At which pressure does the change in volume per atom of Ge3SnTe2S2 (P4/mmm) reach −2.873 %, within 0.100 %? We answer this with calculations using LDA in CP2K. The available settings are 0.5, 1, 1.5 and 2 GPa. Values between them cannot be run.

We start at 1 GPa. The result is −1.512 %.

This is too high. One run does not show which direction to go, so a second run is made at 1.5 GPa. It gives −2.225 %.

The linear estimate from the last two runs is about 1.95 GPa. At 2 GPa, the nearest available setting, the result is −2.913 %.

This lies within the tolerance around the target, and the search is complete after three runs.

The following table summarizes every run above, listed in the sequence in which it was done.

| pressure (GPa) | change in volume (%) |
|---|---|
| 1 | −1.512 |
| 1.5 | −2.225 |
| 2 | −2.913 |